Which of 13 crystals of two elements has a Debye temperature of 201.57 K, within 10.00 K? We calculate the Debye temperature with PET-OMat-S in UPET, one candidate after another. The following table shows the volume per atom of each candidate, taken from earlier calculations.

| candidate | structure | volume per atom (Å³) |
|---|---|---|
| Si9C | I-4 | 17.882 |
| SiGe | P-6m2 | 21.997 |
| NiS | rock salt | 13.198 |
| NbW5 | Cmmm | 16.468 |
| Al2Ru | Cmcm | 14.024 |
| Zr7V | P-6m2 | 22.364 |
| TaAl3 | I4/mmm | 16.000 |
| ZnIr | CsCl type | 13.972 |
| Na9Pb4 | Cmcm | 30.536 |
| YSe | rock salt | 23.999 |
| Al2Pt | antifluorite | 17.629 |
| Co3W | Cu3Au type | 11.574 |
| TaW3 | Cmmm | 16.601 |

Earlier results establish a rule that holds for crystals of two elements: as the volume per atom rises, the Debye temperature mostly falls. This rule steers the search.

We begin with Si9C, which gives 663.82 K.

The result is too high. A larger volume per atom points to Na9Pb4, with 30.536 Å³, and the calculation gives 134.30 K.

We continue with Zr7V, whose volume per atom is smaller at 22.364 Å³, because the last result is too low. This yields 219.61 K.

The last two results, joined by a straight line, point to a volume per atom of about 24.092 Å³. Among the candidates left, YSe with 23.999 Å³ is nearest, and its result is 200.00 K.

The value lies within the tolerance, so this is the crystal in question and no further candidates need checking.